The task is to find the pressure at which CaVO3 (cubic perovskite) has a change in volume per atom of -1.55 %, to within 0.20 %, using calculations with r2SCAN in VASP. The set of possible settings is fixed: runs can be made at 3, 6, 9 and 12 GPa, but not at any other value.

Our first run is at 12 GPa, and it comes out at -5.56 %.
Run one took an extreme setting and fell short. Settings on one side are all that is left. Trying 9 GPa gives -4.38 %.
Fitting a straight line through the last two runs, we expect the target at about 1.8 GPa, so the next run is at 3 GPa, the nearest possible setting. It gives -1.46 %.
The result is within the accepted tolerance, so we can stop.

Taken together, the calculations above make up the following list of runs, given in chronological order.

```
pressure (GPa)  change in volume (%)
12                             -5.56
9                              -4.38
3                              -1.46
```